### Which thickness of a film with (001) faces gives the target mean nearest-neighbour distance in Ca2Sn (Pnma)

The question is what thickness of a film with (001) faces brings the mean nearest-neighbour distance of Ca2Sn (Pnma) to 3.225 Å, give or take 0.003 Å. It is settled by PBE calculations in VASP 6.6.1. The available settings are 4.8, 9.6, 14.4 and 19.2 Å, and no others.

At 14.4 Å, the first calculation gives 3.217 Å. The value is below the target. With only one run the direction is unclear, so 9.6 Å is tried next, giving 3.200 Å.

This went the wrong way, so 19.2 Å is tried instead. It gives 3.224 Å. The result is within the tolerance. The search is complete after three runs.